For SnO2 (rutile), the strain along [100] under uniaxial stress is sought at which the mean nearest-neighbour distance comes to 2.0492 Å, within 0.0009 Å. Each run is a calculation with rigid-ion Morse in LAMMPS 22 Jul 2025. The set of settings at which calculations were possible is limited to -2, -1, 0, +1 and +2 %.

A first run is made at −1 %, giving 2.0351 Å. The search has so far produced a value that is too low. As stretching a crystal usually moves its atoms apart, the next run is made at 0 %, which returns 2.0393 Å. On a linear estimate from the last two points, the target should be reached at roughly +2.4 %. At +2 %, the nearest setting available, the calculation gives 2.0492 Å. The target is thus reached within the tolerance, and the search ends here.